The target is a mean nearest-neighbour distance of 2.83 Å for Mg2AsTe2 (P6_3/mmc), with a tolerance of 0.01 Å. The setting varied is the pressure. Each run uses PBEsol in VASP 6.6.1. The set of possible settings was limited to 0, 1.5, 3 and 6 GPa.

The starting point is 6 GPa. It gives 2.74 Å. The result so far is too low. It is known that pressure usually brings the atoms closer together. The next run therefore uses 3 GPa. It gives 2.78 Å.

Fitting a straight line to the last two runs points to about -0.8 GPa. We take 0 GPa as the nearest option. The result is 2.83 Å. The tolerance is met, and the search stops after three runs.

The table below lists all runs described above, in the order in which they were made.

| pressure (GPa) | mean nearest-neighbour distance (Å) |
|---|---|
| 6 | 2.74 |
| 3 | 2.78 |
| 0 | 2.83 |